## Selecting from point defects in crystals that contain hydrogen by maximum gap near the Fermi level

We look for a crystal among 13 point defects in crystals that contain hydrogen whose maximum gap near the Fermi level is 4.05 eV, to within 0.10 eV. Each candidate is calculated in turn with PBEsol, using Quantum ESPRESSO 7.5. Earlier calculations provide the change in volume per atom for every candidate, as summarised below.

| candidate | crystal structure | defect | change in volume (%) |
|---|---|---|---|
| RbNaH2O2 | Pm | N-doped, cell of 36 atoms | 0.264 |
| NaAlH2CO5 | Imma | N-doped, cell of 40 atoms | 0.696 |
| AgHF2 | R-3m | Cd-doped, cell of 32 atoms | -0.385 |
| CaHF | half-Heusler | Ba-doped, cell of 24 atoms | 6.236 |
| K9Te3H2F | P-3m1 | Sb-doped, cell of 30 atoms | 0.672 |
| LiHS | Pmc2_1 | 25% Mn | -5.652 |
| KH | rock salt | Na-doped, cell of 32 atoms | -2.100 |
| CaH12I2O6 | P321 | Se-doped, cell of 42 atoms | -3.216 |
| Li2H2SeO5 | P2_1 | 25% Hg | 4.685 |
| LiHF2 | R-3m | S-doped, cell of 32 atoms | 7.496 |
| Ba2HF3 | R3m | Se-doped, cell of 24 atoms | 6.768 |
| RbH | rock salt | Ba-doped, cell of 54 atoms | -0.179 |
| Na2PtH6 | Fm-3m | Pb-doped, cell of 36 atoms | 1.385 |

The choice of candidates is guided by earlier results for point defects in crystals that contain hydrogen, in which a larger change in volume per atom mostly came with a larger maximum gap near the Fermi level.

Starting with S-doped LiHF2, we obtain a maximum gap near the Fermi level of 4.63 eV.

To bring the value down, we go to a smaller change in volume per atom. The candidate Ba-doped CaHF, at 6.236 %, gives 4.02 eV.

This crystal is the one sought, and the search ends with two runs in total.